The question was which of 10 films that contain lead had a band gap of 0.951 eV, within 0.040 eV. We calculated the band gap one candidate at a time, with PBE in VASP 6.6.1. Here is the mean nearest-neighbour distance for each candidate, as known from earlier calculations.

| candidate | crystal structure | film | mean nearest-neighbour distance (Å) |
|---|---|---|---|
| KPb2(110) | – | 11 Å, Pb at the surface | 3.28 |
| Pb4SeS3(10-10) | R-3m | 3.7 Å | 2.68 |
| SnPb4Se5(11-20) | R-3m | 8.7 Å | 2.86 |
| Sr2Ag2PbAs(11-20) | P-6m2 | 7.1 Å | 2.86 |
| Mg6CdPb(0001) | – | 10 Å, Pb at the surface | 3.12 |
| PbSe(110) | rock salt | 10.9 Å | 2.99 |
| GeSn2Pb(11-20) | P3m1 | 6.9 Å | 2.91 |
| Pb6SeS5(010) | C2/m | 19.2 Å | 2.87 |
| PbS(001) | rock salt | 11.8 Å | 2.75 |
| AuSn2Pb2(100) | Aea2 | 10.4 Å | 2.87 |

The choice was guided by earlier results for films that contain lead, where those with a larger mean nearest-neighbour distance mostly had a smaller band gap. First up was AuSn2Pb2(100). Its band gap was 0.000 eV. It was too low, so we went for a crystal with a smaller mean nearest-neighbour distance. That was Pb4SeS3(10-10), at 2.68 Å, and it came out at 1.004 eV. The linear estimate from the last two results gave a mean nearest-neighbour distance of about 2.69 Å for the target. Nearest among the rest was PbS(001), at 2.75 Å, with a result of 1.323 eV. For PbS(001) the value went the wrong way, which showed that mean nearest-neighbour distance did not tell the whole story. The search continued. Since the result was above the target, we moved to a larger mean nearest-neighbour distance and took SnPb4Se5(11-20) (2.86 Å), which gave 0.947 eV. So this crystal was the one, and the search ended.